### Screening crystals that contain phosphorus for a target minimum optical phonon frequency

One of 11 crystals that contain phosphorus is wanted with a minimum optical phonon frequency of 35.1 cm⁻¹, within 4.0 cm⁻¹. Candidates are calculated one at a time with r2SCAN, using the unnamed code.

Each candidate's volume per atom has been calculated before, and those values are collected below.

| candidate | structure | volume per atom (Å³) |
|---|---|---|
| Al4P3N | R3m | 17.8 |
| GaAlP2 | P-4m2 | 20.4 |
| MoP | P6_3/mmc | 14.4 |
| Al2Ga2InP5 | Imm2 | 21.4 |
| CaFe2P2 | I4/mmm | 14.3 |
| Al4SbP3 | Cm | 22.5 |
| Na3PSe4 | I-43m | 24.4 |
| Al3PN2 | P3m1 | 13.3 |
| CsPH2O4 | P2_1 | 14.7 |
| Ga6SbAs4P | P3m1 | 23.3 |
| Ga6Sb3As2P | P3m1 | 25.3 |

Earlier results for crystals that contain phosphorus offer a useful guide: among them, a larger volume per atom mostly goes with a lower minimum optical phonon frequency. That pattern shapes the choice of which candidate to try.

First in line is MoP, with a calculated minimum optical phonon frequency of 119.3 cm⁻¹. That is too high, so the next candidate should have a larger volume per atom: Al4SbP3, with 22.5 Å³. It gives 76.7 cm⁻¹. Since the value is above the target, the search moves to a crystal with a larger volume per atom, namely Ga6Sb3As2P (25.3 Å³), which gives 34.5 cm⁻¹. That falls inside the tolerance, so this is the crystal the search set out to find.